# Searching crystals that contain lead for a target band gap

The question is which of 10 crystals that contain lead comes within 0.070 eV of a band gap of 1.262 eV. Calculations with PBE in VASP 6.6.1 check one candidate at a time. Earlier calculations supply the formation energies listed here for all candidates.

| candidate | formation energy (eV/atom) |
|---|---|
| InPb (R-3m) | 0.00 |
| RbPbBr3 (cubic perovskite) | -1.33 |
| PbSnS3 (Pnma) | -0.44 |
| PbSnS3 (R3m) | -0.34 |
| K3NaPb8 (P3m1) | -0.17 |
| SnPbBiP (R3m) | 0.23 |
| TaPb2BiO6 (Pmm2) | -1.71 |
| HfTi2Pb3O9 (P4/mmm) | -2.38 |
| BaTi2PbO6 (I4mm) | -2.72 |
| Pb4BiSb3O14 (R-3m) | -0.94 |

For crystals that contain lead, earlier results link a higher formation energy to a smaller band gap in most cases. The search uses this to pick candidates. The first candidate is TaPb2BiO6, with a band gap of 1.552 eV. The result exceeds the target. We move to a higher formation energy and pick Pb4BiSb3O14 (-0.94 eV/atom), which gives 1.270 eV. This crystal is the one the search looks for, and the search ends after two runs.